Which of 10 crystals that contain sodium has a Young's modulus of 66.17 GPa, within 6.00 GPa? The Young's modulus is calculated with MACE-MPA-0 in MACE 0.3.16, one candidate at a time. We start from earlier calculations of the mean nearest-neighbour distance. The table gives it for every candidate.

| candidate | structure | mean nearest-neighbour distance (Å) |
|---|---|---|
| NaLiHf4Bi2O12 | Pm | 2.129 |
| NaScZr2O6 | Fm-3m | 2.244 |
| NaSbO3 | cubic perovskite | 2.147 |
| NaMnP | P4/nmm | 2.505 |
| NaCdSi | P4/nmm | 2.892 |
| NaTa2O5 | Cmmm | 2.090 |
| NaW2S4 | P2/m | 2.493 |
| Na2BiSbO4 | C2 | 2.151 |
| Na3IO | Pm-3m | 2.575 |
| Na3LiO2 | Ibam | 2.169 |

Among crystals that contain sodium, those with a larger mean nearest-neighbour distance mostly have a lower Young's modulus. We use this trend to choose the next candidate.

We start with NaW2S4, which gives 75.61 GPa. Since the result is too high, the next choice is NaMnP, with a larger mean nearest-neighbour distance of 2.505 Å. The calculation gives 69.95 GPa. Its result meets the target of 66.17 GPa. This crystal is the answer.